The aim is to find the pressure at which the density of Si2PbC3 (P3m1) reaches 6.50 g/cm³, within 0.01 g/cm³. This is determined by a series of PET-OMat-S calculations in UPET. Within this study, a crystal can be evaluated at 0, 1.5, 3 and 6 GPa only.

The initial setting is 6 GPa. This gives 6.62 g/cm³. So far the value is too high. It is known that pressure raises the density. The search therefore moves to 1.5 GPa, and the result is 6.44 g/cm³. According to a linear estimate based on the last two runs, the target should be met at about 3.0 GPa. At 3 GPa, the nearest setting that can be used, the result is 6.50 g/cm³. The target of 6.50 g/cm³ is thereby met within the tolerance, and the search stops here.